At which biaxial strain in the (001) plane does the strain normal to the plane of Mo5SiB2 (I4/mcm) reach -1.3 %, within 0.2 %? This is answered with PBEsol calculations in the unnamed plane-wave code. The available settings are limited to -2.4, -1.2, +1.2 and +2.4 %.

At -1.2 % the result is 1.2 %.

Current result: too high. Because a crystal that is stretched in a plane usually gets thinner across it, the search moves to +2.4 %. Result: -2.3 %.

The last two runs, joined by a straight line, put the target near +1.4 %. The run at +1.2 %, the closest setting available, gives -1.2 %.

This is within tolerance. The search ends.